Calculations at the PET-MAD-S 1.6 level in UPET 0.3.1 are used here to find at which strain along [110] under uniaxial stress the uniaxial stress of Al2SbAs (P-4m2) equals 1.2 GPa, within 0.1 GPa. At present, the calculations can be carried out at -2, -1, +1 and +2 % only.

The search begins at −2 %, which gives −1.1 GPa. At present the value is too low. Physics tells us that more stretching needs more tensile stress, so +1 % comes next. Its result is 0.6 GPa. The linear estimate through the last two points is about +2.1 %. At +2 %, the nearest setting available, the result is 1.2 GPa. Being within the tolerance, this result concludes the search.